Out of 14 crystals that contain iron, we want the one with a volume per atom of 11.2 Å³, within 0.3 Å³. Candidates are calculated in turn with MACE-MPA-0, using MACE 0.3.16. Listed below is the known mean atomic mass for each of the candidates.

```
candidate  structure  mean atomic mass (u)
FeSiPb          Ima2                    97
Al2FeB6         C2/m                    19
NaFeO2          C2/m                    28
VFeCo2N         Pmmm                    48
Al3FeO6           R3                    23
FeNi6Pt         Pmm2                    75
FeNiPdIr        Pmmm                   103
Fe2SbAsO6        R3m                    40
FeNi2Re         Pmmm                    90
Fe3Mo3Sn2       Amm2                    87
FeAsSe        P2_1/c                    70
ScFe2BiO6         R3                    46
LiFeAs        P4/nmm                    46
MnFe2Pd        P-6m2                    68
```

In earlier results for crystals that contain iron, the volume per atom was mostly larger where the mean atomic mass was higher. This tells us which candidate to try next. First up is Al3FeO6, which gives 9.2 Å³. The result falls short, so we pick ScFe2BiO6, whose mean atomic mass is higher at 46 u. We get 12.3 Å³. Fit a straight line to the last two results and the target falls at a mean atomic mass of roughly 38 u. We take Fe2SbAsO6, with 40 u, and get 14.1 Å³. Fe2SbAsO6 broke the pattern and moved away from the target. Mean atomic mass is only a guide, and we continue the search. Since that is too high, we choose NaFeO2, with a lower mean atomic mass of 28 u, and obtain 11.3 Å³. The search stops with this crystal, since it is the one we were looking for.